For Ca2PI (R-3m), we search for the pressure that gives a mean nearest-neighbour distance of 2.943 Å within 0.007 Å, calculating each setting with optB88-vdW in CP2K. Keep in mind that calculations are available only at 0, 2, 4 and 8 GPa, so the answer has to be one of these settings.

The first run, at 8 GPa, gives 2.850 Å. So far the result is too low. Recall that pressure usually brings the atoms closer together. Following that, we try 4 GPa next and obtain 2.909 Å.

Fitting a straight line to the last two results suggests 1.7 GPa. Rounding to the nearest available setting, we run 2 GPa and get 2.945 Å. That is close enough to the target of 2.943 Å, and the search ends after three runs.